We look for the pressure at which AlB3N4 (Imm2) has an effective electron mass of 0.466 mₑ, within 0.007 mₑ. The runs use PBE+D4 in the unnamed code. We can only run the calculations at 0, 2, 4 and 6 GPa.

At 0 GPa, the first run gives 0.651 mₑ. After a first run at the end of the range that came out too high, only one direction is left. 4 GPa gives 0.489 mₑ.

The value moved toward the target but stopped short. At 6 GPa, further on, it is 0.453 mₑ. The search ends without a match. The target of 0.466 mₑ falls between the results for 4 GPa and 6 GPa, but both miss the tolerance. 6 GPa comes closest, at 0.453 mₑ. Linear interpolation gives about 5.3 GPa for the target.